**Locating a crystal with a given maximum zone-centre phonon frequency without LO shift among crystals of space group P-3m1**

Using the unnamed code with r2SCAN, we calculate the maximum zone-centre phonon frequency without LO shift of 13 crystals of space group P-3m1, one at a time, looking for a value of 813 cm⁻¹ within 20 cm⁻¹.

From previous calculations we already know the volume per atom of each candidate. These values are collected in the following table.

| candidate | volume per atom (Å³) |
|---|---|
| Y2InN3 | 13.94 |
| Ge2Sn | 26.88 |
| Al3Pd2 | 15.89 |
| Al2W4CN | 12.91 |
| Hg2SnS3 | 21.89 |
| MgBe2N2 | 7.57 |
| Ba3Nb2ZnO9 | 13.76 |
| AlGa2InO6 | 10.62 |
| Al3Co2 | 13.35 |
| WMo2 | 15.74 |
| Cd2SnS3 | 21.68 |
| Y2O3 | 13.53 |
| AlAg | 16.54 |

Earlier results for crystals of space group P-3m1 show that those with a larger volume per atom mostly have a lower maximum zone-centre phonon frequency without LO shift, and we use this to guide the choice. First, AlGa2InO6 is calculated, giving a maximum zone-centre phonon frequency without LO shift of 704 cm⁻¹. The result is below the target, so we move to a crystal with a smaller volume per atom. We choose MgBe2N2 (7.57 Å³), which gives 813 cm⁻¹. This is the crystal we were looking for, so the search stops here.